The density of AlGa3Sb4 (P3m1) is to be brought to 5.358 g/cm³, within 0.030 g/cm³. The required pressure is found by runs with PBE, done in VASP. Only the settings 0, 2, 4 and 6 GPa are available for runs.

The starting point is 6 GPa. There, 5.536 g/cm³ is found. The present value is too high. The side to search is set by a known relation: pressure raises the density. Accordingly 4 GPa is used. It yields 5.377 g/cm³. The tolerance is met, so no further runs are needed.